**Computational search for a given band gap in crystals with the wurtzite structure**

The search concerns which of 9 crystals with the wurtzite structure has a band gap of 4.1 eV to within 0.2 eV. Candidates are evaluated one by one using LDA in GPAW 26.7.0. The geometries used here were obtained from an earlier relaxation with PBE. Known values of the mean atomic mass are given for all candidates in the following table.

| candidate | mean atomic mass (u) |
|---|---|
| HgTe | 164 |
| InSb | 118 |
| CdTe | 120 |
| InN | 64 |
| BeO | 13 |
| AlP | 29 |
| AlN | 20 |
| ZnO | 41 |
| AlAs | 51 |

Candidates are selected on the basis that, for crystals with the wurtzite structure, earlier results mostly link a higher mean atomic mass with a smaller band gap.

1. Calculation of the first candidate, AlAs, gives 0.0 eV.
2. The result lies below the target, and the next candidate is therefore BeO, whose mean atomic mass is lower at 13 u. A value of 7.3 eV is obtained.
3. Taking a straight line through the preceding two results, a mean atomic mass near 30 u is predicted. Among the remaining crystals, AlP (29 u) is nearest and yields 1.9 eV.
4. A straight line through the last two results places the target at a mean atomic mass of about 22 u. Of the remaining candidates, AlN (20 u) lies closest and gives 4.0 eV.

This result is within the tolerance, so this crystal was identified as the one sought.